Which of 12 crystals that contain tin has a mean nearest-neighbour distance of 2.414 Å, within 0.020 Å? The candidates were calculated one at a time with PBE in the unnamed plane-wave code to answer this. For every candidate, the table below gives the mean atomic mass, which was known beforehand.

```
candidate     structure  mean atomic mass (u)
SiGe4Sn3             Cm                    84
Ba3Zr2SnO9         Cmmm                    57
HfSn3S8            R-3m                    66
SiGe3Sn3C           R3m                    77
Ge3Sn3P8             R3                    59
ZrSnPb2O6          Pmm2                    72
Sn4Te2SeS          P2/m                   105
SrSnO3             Imma                    51
Fe3Co4Ni2Sn3      P-3m1                    73
Si7Sn                Pm                    39
SiGeSn2           P-4m2                    85
SnO2           P4_2/nmc                    50
```

Since earlier results for crystals that contain tin mostly pair a higher mean atomic mass with a larger mean nearest-neighbour distance, candidates were chosen with this in mind.

The first candidate is Fe3Co4Ni2Sn3, whose mean nearest-neighbour distance comes out as 2.573 Å.

Since the result lies above the target, the next candidate has a lower mean atomic mass. It is Ge3Sn3P8, at 59 u, and it gives 2.421 Å.

That matches 2.414 Å within the tolerance, so this crystal is the one being looked for.